We searched 14 crystals that contain sulfur for one with a mean nearest-neighbour distance of 2.1641 Å, within 0.0200 Å, computing the mean nearest-neighbour distance of each candidate in turn with r2SCAN+rVV10 in the unnamed plane-wave code.

The mean atomic mass, already known for every candidate, is listed below.

| candidate | mean atomic mass (u) |
|---|---|
| CrCu2S4 (P-42m) | 44 |
| ZnS (rock salt) | 49 |
| NbSn3S8 (P-3m1) | 59 |
| As4Te3S3 (C2/m) | 78 |
| Cu2SeS (P-6m2) | 60 |
| GaInSeS (P-6m2) | 74 |
| PdSiS3 (C2/m) | 46 |
| InTlS2 (I4/mcm) | 96 |
| Mo2Se3S (P-3m1) | 77 |
| SiSnS4 (P-4m2) | 46 |
| ZnCd2Hg3Te3S3 (Cm) | 114 |
| Mg2ZnCd3Se5S (P3m1) | 73 |
| WS2 (P6_3/mmc) | 83 |
| TiMoS4 (C2/m) | 45 |

In earlier results for crystals that contain sulfur, the mean nearest-neighbour distance was mostly larger where the mean atomic mass was higher. The search uses this as a guide.

1. Starting with TiMoS4, we obtain 2.4129 Å.
2. The result exceeds the target, so the next choice was CrCu2S4, with its lower mean atomic mass of 44 u. It gives 2.1601 Å.

With this the target of 2.1641 Å is met within the tolerance, and this crystal is the answer.